Find the thickness of a film with (001) faces for which the mean nearest-neighbour distance of PtMo (Pmma) equals 2.7309 Å, within 0.0020 Å. The calculations use PET-OMat-S and run in UPET 0.3.1. The runs can be done at 4.9, 9.8, 14.7 and 19.7 Å. No other settings are possible.

We start at 4.9 Å. The result is 2.6953 Å.

The first run used a setting at one end of the range, and its value is too low. Only settings on one side remain. The next run uses 14.7 Å. It gives 2.7318 Å. This is within the tolerance, so the search ends.